## Screening crystals that contain hydrogen by Fermi velocity

One at a time, 8 crystals that contain hydrogen are calculated with LDA in CP2K until one has a Fermi velocity of 1.96 ×10⁵ m/s, within 0.10 ×10⁵ m/s. Before these calculations, each structure was relaxed using PBE.

The candidates, with their known mean atomic mass:

```json
[
  {"candidate": "Ni2H (R-3m)", "mean atomic mass (u)": 39},
  {"candidate": "SnH (P4_2/mmc)", "mean atomic mass (u)": 60},
  {"candidate": "TiH (P4_2/mmc)", "mean atomic mass (u)": 24},
  {"candidate": "TiMoHN (R3m)", "mean atomic mass (u)": 40},
  {"candidate": "ZrH (P4_2/mmc)", "mean atomic mass (u)": 46},
  {"candidate": "TiH2 (fluorite)", "mean atomic mass (u)": 17},
  {"candidate": "MoH (P4_2/mmc)", "mean atomic mass (u)": 48},
  {"candidate": "CrH2 (fluorite)", "mean atomic mass (u)": 18}
]
```

For crystals that contain hydrogen, earlier results link a higher mean atomic mass with a higher Fermi velocity in most cases. That trend steers the choice of candidate.

Starting with Ni2H, the result is 2.18 ×10⁵ m/s.

That is too high, so next comes a crystal with a lower mean atomic mass: TiH, at 24 u. It gives 2.41 ×10⁵ m/s.

For TiH, the result moved away from the target rather than towards it. Mean atomic mass is therefore not the whole story. The search continues. Since the value is too high, CrH2 is chosen for its lower mean atomic mass of 18 u. Its result is 3.17 ×10⁵ m/s.

The result for CrH2 moved away from the target, against the rule of thumb. So mean atomic mass is not all that counts. The search continues. Since the value is too high, TiH2 is chosen for its lower mean atomic mass of 17 u. Its result is 1.92 ×10⁵ m/s.

That result meets the target of 1.96 ×10⁵ m/s, and the search stops after four runs.